The aim is to find, among 12 yttrium-doped crystals, a crystal whose change in volume per atom equals 2.3 % to within 0.1 %. Candidates are evaluated successively by PET-OMat-S calculations with UPET.

Earlier calculations provide the distance to the site's neighbours for every candidate, as summarised in the following table.

```
candidate,crystal structure,defect,mean distance to neighbours (Å)
Sc2GaIn3N6,P4mm,"Y-doped, cell of 48 atoms",2.3845
La2Ti2O7,Cmc2_1,"Y-doped, cell of 44 atoms",2.7120
Hf3N2O3,Cmcm,"Y-doped, cell of 32 atoms",2.2616
BaO2,I4/mmm,"Y-doped, cell of 24 atoms",2.6164
Ca2WMoO8,I-4,"Y-doped, cell of 24 atoms",2.3922
Sc2O3,C2/m,"Y-doped, cell of 45 atoms",2.2707
LaAu,Cmcm,"Y-doped, cell of 24 atoms",3.1354
GdCo5,P6/mmm,"Y-doped, cell of 36 atoms",3.0493
ScNbO4,P2/c,"Y-doped, cell of 24 atoms",2.2582
HfSiC2,R3m,"Y-doped, +2.25% biaxial strain in the (0001) plane, cell of 28 atoms",2.3069
LaTiNO2,I2_12_12_1,"Y-doped, cell of 30 atoms",2.3590
CeCo2Si2,I4/mmm,"Y-doped, cell of 25 atoms",3.0895
```

Earlier results for yttrium-doped crystals show that those with a larger distance to the site's neighbours mostly have a smaller change in volume per atom. This tendency guides the choice of candidates.

1. The initial candidate, Y-doped GdCo5, returns a change in volume per atom of -0.2 %.
2. This result is too low, so a crystal with a smaller distance to the site's neighbours is chosen next: Y-doped BaO2, with a distance to the site's neighbours of 2.6164 Å. It gives -0.3 %.
3. For Y-doped BaO2, the value departed from the target against expectation, so the distance to the site's neighbours alone does not determine the outcome. The search proceeds nonetheless. With the result too low, Y-doped ScNbO4 is selected for its smaller distance to the site's neighbours (2.2582 Å). Its calculated value is 2.3 %.

This identifies the crystal sought, and no further candidates need to be examined.